Among 11 crystals that contain cadmium, we look for an elastic constant C13 of 80.6 GPa, within 2.0 GPa, by computing one candidate at a time with PET-MAD-S 1.6 in UPET. For each candidate, the mean nearest-neighbour distance is known from earlier calculations, as the following table shows.

```
candidate    structure  mean nearest-neighbour distance (Å)
Cd2SnTe3        I4/mmm                                3.043
Zn3Cd2SeS4       I-4m2                                2.417
BaCdF4            R-3m                                2.379
MgCdPb2O6           R3                                2.132
Cd5TeS4            R3m                                2.566
HfCd2GeO6           R3                                1.990
Cd4SeS3           P3m1                                2.558
Cd2SiGeN4         P3m1                                1.877
Zn3CdTe2Se2       P3m1                                2.555
CdPbTeS           P3m1                                2.775
CdPdPtSb          P3m1                                2.734
```

The choice of candidates follows a trend seen in earlier results for crystals that contain cadmium. In these, a larger mean nearest-neighbour distance usually comes with a lower elastic constant C13.

The first candidate is Cd2SnTe3, whose elastic constant C13 comes out at 26.2 GPa. To bring the value up, we move to BaCdF4, which has a smaller mean nearest-neighbour distance (2.379 Å). Its result is 61.1 GPa. From a straight line through the two most recent results, the target corresponds to a mean nearest-neighbour distance of about 2.008 Å. The closest remaining crystal is HfCd2GeO6 (1.990 Å), with a result of 98.7 GPa. A linear estimate from the last two results places the target near a mean nearest-neighbour distance of 2.177 Å. The nearest remaining candidate, MgCdPb2O6 with 2.132 Å, yields 80.1 GPa. With this result inside the tolerance, the search identifies this crystal and concludes after four runs.